For GaAlN2 (Pmn2_1), the biaxial strain in the (001) plane giving a band gap of 2.75 eV within 0.01 eV is sought through PBE calculations in VASP 6.6.1. Within this study, simulations are restricted to -0.8, 0, +0.8 and +1.6 %.

Initially, at +0.8 %, the value is 2.70 eV. The value falls short of the target. Since a single run gives no direction, we try -0.8 % next, obtaining 2.79 eV. Linear estimation from the last two points suggests about -0.09 %, so 0 % is run next, yielding 2.75 eV. This value is within the tolerance, and the search stops here after three runs.

The complete sequence of calculations is summarized in the following table, in order of execution.

| strain (%) | band gap (eV) |
|---|---|
| 0.8 | 2.70 |
| -0.8 | 2.79 |
| 0 | 2.75 |